Which of 10 crystals of three elements has an effective electron mass of 0.069 mₑ, within 0.010 mₑ? We calculate the effective electron mass for one candidate at a time with RPBE+D3 in GPAW. The crystal structures had been relaxed with PBE before these calculations.

For each candidate, the band gap is available from previous calculations and is listed below.

| candidate | structure | band gap (eV) |
|---|---|---|
| AlGa3O6 | Cm | 2.53 |
| AlIn5P6 | P3m1 | 0.84 |
| Al5GaN6 | P31m | 3.67 |
| GaBiO4 | P3_121 | 1.11 |
| GaAsO4 | P3_121 | 3.23 |
| AlGa3S6 | Cm | 1.23 |
| MgZnSe2 | P3m1 | 1.72 |
| Li2AgF3 | P6_3/mcm | 1.83 |
| KSrCl3 | P4/mbm | 5.02 |
| AlGa2N3 | P6_3mc | 2.45 |

For crystals of three elements, earlier results suggest that the effective electron mass is mostly larger where the band gap is larger. We let this guide the search. For the first candidate, Al5GaN6, the calculation gives 0.283 mₑ. Too high, so we move to a smaller band gap and try AlGa2N3 (2.45 eV). Its result is 0.207 mₑ. The result is above the target, so we pick a crystal with a smaller band gap. MgZnSe2, at 1.72 eV, gives 0.144 mₑ. From the last two results, a straight line reaches the target at a band gap of about 0.85 eV. We take AlIn5P6 (0.84 eV), the nearest remaining candidate, and get 0.074 mₑ. With this result inside the tolerance, the search has found its crystal after four runs.